### Locating the strain along [110] under uniaxial stress at which LiLaAg2 (P4/mmm) reaches a set uniaxial stress

The task is to find the strain along [110] under uniaxial stress that puts the uniaxial stress of LiLaAg2 (P4/mmm) at -0.13 GPa, with a tolerance of 0.03 GPa. We calculate with PET-OMAD-S, using UPET. The available settings are -1.6, -0.8, +0.8 and +1.6 %. There are no runs at any other setting.

The first calculation, at +1.6 %, yields 0.27 GPa. We know that more stretching needs more tensile stress. With the current value too high, that points to -0.8 %, and the run there gives -0.14 GPa. -0.8 % gives -0.14 GPa, which meets the target of -0.13 GPa. That took two runs.